We look for the biaxial strain in the (0001) plane at which TiCdAsP (R3m) has an in-plane stress of 1.909 GPa. A deviation of up to 0.200 GPa is accepted. Each run is a PET-MAD-S 1.6 calculation with UPET 0.3.1. Runs can be done at -2, -1, +1 and +2 % and nowhere else. Any answer has to come from one of these settings.

We start at -2 %. The result is -1.554 GPa.

So far the result is too low. From physics, more stretching needs more tensile stress. The next setting is chosen on the side this points to. +1 % gives 0.799 GPa.

Drawing a straight line through the last two results gives about +2.4 %. The next run is at +2 %, the nearest option. The result is 1.960 GPa.

This value is close enough to the target of 1.909 GPa. The search took three runs.